Among 8 crystals of three elements, a crystal with an elastic constant C33 of 53 GPa, within 8 GPa, is sought. Candidates are calculated one after the other with r2SCAN in VASP 6.6.1. Values of mean nearest-neighbour distance from earlier calculations are given below for each candidate.

```
candidate  structure  mean nearest-neighbour distance (Å)
NbCu3S4        I-42m                                 2.29
BaAuBi      P6_3/mmc                                 3.13
CdSnAs2        I-42d                                 2.63
Al2PN           P3m1                                 2.02
CuSbN2         I-42d                                 2.04
TaNbSi2       P4/mmm                                 2.57
Al2GaAs3       I-4m2                                 2.46
CdGeN2         I-42d                                 1.97
```

The selection is guided by a trend seen in earlier results for crystals of three elements: where the mean nearest-neighbour distance is larger, the elastic constant C33 is mostly lower.

A first calculation was made for CdGeN2, giving 184 GPa. That is too high, so the next candidate should have a larger mean nearest-neighbour distance: Al2GaAs3, with a mean nearest-neighbour distance of 2.46 Å. It gives 117 GPa. Since the result was too high, CdSnAs2 was chosen next for its larger mean nearest-neighbour distance of 2.63 Å. A value of 76 GPa was obtained. The last result lies above the target, which points to a crystal with a larger mean nearest-neighbour distance. BaAuBi, at 3.13 Å, produces 53 GPa. Since this crystal meets the target, it is taken as the result of the search, which required four runs.